# Adjusting the density of GeSn3 (C2/c) by varying the biaxial strain in the (001) plane

To determine the biaxial strain in the (001) plane at which GeSn3 (C2/c) attains a density of 6.886 g/cm³, within 0.010 g/cm³, a series of MACE-MPA-0 calculations was carried out in MACE. Calculations are available only at -3.6, -2.4, -1.2 and 0 %, so the search is confined to these settings.

The search begins at 0 %, where the value is 6.815 g/cm³.

Because stretching a crystal usually lowers its density, a result that is too low points to the side of the range where -1.2 % lies, and the run at that setting gave 6.885 g/cm³.

This is close enough to the target of 6.886 g/cm³, and the search ended after two runs.